This section determines the pressure for which BaPd2P2 (P4/mmm) attains a maximum zone-centre phonon frequency without LO shift of 324.07 cm⁻¹, to within 0.50 cm⁻¹, using PBE calculations in VASP. Runs can be carried out only at 0, 0.5, 1 and 2 GPa, so the answer has to be found among these settings.

The initial run is made at 0 GPa and gives 329.05 cm⁻¹.

The search began at one of the two extreme settings, and the value obtained there was too high. This leaves only the settings on a single side as options, and 1 GPa was run next. It gave 324.33 cm⁻¹.

This is within the tolerance, and the search ends here after two runs.